# A search over crystals of four elements for a given minimum direct gap

The task is to find, among 10 crystals of four elements, a crystal with a minimum direct gap of 4.81 eV, within 0.20 eV. Candidates are calculated one after another with HSE06 in the unnamed plane-wave code. The formation energy of each candidate is known from earlier calculations and is listed in the following table.

| candidate | formation energy (eV/atom) |
|---|---|
| Cu2HgGeS4 (I-42m) | -0.41 |
| Lu3Si5N9O (Pbcm) | -1.63 |
| Al2GaSbAs2 (P3m1) | -0.43 |
| LiGaSeS (I2_12_12_1) | -1.10 |
| In3AgAs2Se2 (P-4m2) | -0.45 |
| Zn2GaPN4 (I-4) | -0.51 |
| Cu2ZnSnSe4 (I-4) | -0.53 |
| K2GaInS4 (I-4) | -1.09 |
| Ba2Al3InO8 (P3) | -2.81 |
| MgCd4Te4Se (R3m) | -0.71 |

Among crystals of four elements, a higher formation energy has mostly been found together with a smaller minimum direct gap in earlier results. The search makes use of this. For Cu2ZnSnSe4, taken first, the result is 0.87 eV. This is too low, so a crystal with a lower formation energy is chosen next: Ba2Al3InO8, with a formation energy of -2.81 eV/atom. It gives 4.71 eV. The result falls within the tolerance, and the search among the crystals stops here after two runs.